You vary the biaxial strain in the (0001) plane for Nb7Co6 (R-3m) until its density comes to 9.13 g/cm³ within 0.02 g/cm³. The calculations run in Quantum ESPRESSO 7.5 with PBE. For this task, you pick your runs from -1.5, -0.75, 0, +0.75 and +1.5 % and from nothing else.

The first run, at 0 %, gives 8.96 g/cm³. The current value is too low. From physics we know that stretching a crystal usually lowers its density, so -0.75 % is the sensible next choice. It yields 9.04 g/cm³. Drawing a straight line through the last two results puts the target near -1.59 %. The run at -1.5 %, the nearest setting, gives 9.12 g/cm³. With this result the search is complete.

The table below lists every run described above, in the order in which they were made.

```
strain (%)  density (g/cm³)
0                      8.96
-0.75                  9.04
-1.5                   9.12
```